## Picking out one of the crystals of three elements by its minimum direct gap

Which of 12 crystals of three elements has a minimum direct gap of 0.94 eV, within 0.05 eV? To find out, we calculate the minimum direct gap with rVV10 in Quantum ESPRESSO, one candidate at a time. The structures themselves come from an earlier relaxation with PBE+D3(BJ), not from the method used for the properties. The table below gives the known mean atomic mass of each candidate.

| candidate | mean atomic mass (u) |
|---|---|
| MoSeS (P-6m2) | 69 |
| GaInSe2 (R3m) | 86 |
| PtSnS4 (P3m1) | 74 |
| Hg2GeO4 (Fddd) | 77 |
| MoSeS (P-3m1) | 69 |
| ScGaCl6 (R3) | 41 |
| In4Se3S (P3m1) | 91 |
| HfPtS4 (P2/m) | 84 |
| W3MoSe8 (P-6m2) | 107 |
| Bi2TeSe2 (R-3m) | 141 |
| GaInS2 (R3m) | 62 |
| GaInSe2 (P-3m1) | 86 |

Our choice was guided by earlier results for crystals of three elements, which show that those with a higher mean atomic mass mostly have a smaller minimum direct gap.

The first candidate is In4Se3S, and its minimum direct gap comes out as 0.34 eV. This is too low, so we next take a crystal with a lower mean atomic mass: PtSnS4, whose mean atomic mass is 74 u. It gives 1.32 eV. A linear estimate from the last two results points to a mean atomic mass of roughly 81 u. Among the crystals not yet calculated, HfPtS4 is nearest at 84 u, and we obtain 0.92 eV. So this is the crystal that was sought, and the search ends at this point.